Dependence of the volume per atom of GaInO3 (P6_3/mmc) on share of In replaced by Al

For GaInO3 (P6_3/mmc), the share of In replaced by Al is sought at which the volume per atom equals 10.585 Å³, with a tolerance of 0.100 Å³. The values are obtained from calculations with MACE-MPA-0 in MACE 0.3.16. Only the settings 0, 25, 50, 75 and 100 % are accessible to calculation.

The search begins at 25 %, where the result is 11.512 Å³. The result lies above the target. Since one run alone does not show which way to go, a further calculation follows at 75 %. It yields 10.555 Å³. The target is thereby reached within the tolerance, and the search closes after two runs.